For 9 crystals of three elements, a density of 9.93 g/cm³ is sought, within 0.30 g/cm³. One candidate at a time is calculated, using PBEsol in Quantum ESPRESSO. The table below gives the known mean atomic mass of every candidate.

| candidate | structure | mean atomic mass (u) |
|---|---|---|
| VAlO4 | Cmcm | 24 |
| Au3SbO4 | P-43n | 97 |
| In4NiAg | I422 | 104 |
| FeNi2Au | Pmma | 93 |
| AlCoCu | Imma | 50 |
| Sc4S3N | Pm-3m | 36 |
| ZrTi7N8 | C2/m | 34 |
| CoCu2Sn | Heusler | 76 |
| SnPb3Se4 | Pm-3m | 132 |

Earlier results for crystals of three elements show that those with a higher mean atomic mass mostly have a higher density. This is used to guide the choice.

The first candidate is ZrTi7N8. Its density comes out as 5.80 g/cm³. The result is too low. A higher mean atomic mass is therefore sought. CoCu2Sn is chosen (76 u), and it gives 9.51 g/cm³. A straight line through the last two results puts the target at a mean atomic mass of about 81 u. Of the crystals left, FeNi2Au comes nearest, with 93 u. It gives 12.35 g/cm³. The search ends without a match. From the results so far and the search rule, the wanted crystal should have a mean atomic mass between 76 u and 93 u. No untried candidate falls in this range. The closest result was obtained for CoCu2Sn, at 9.51 g/cm³.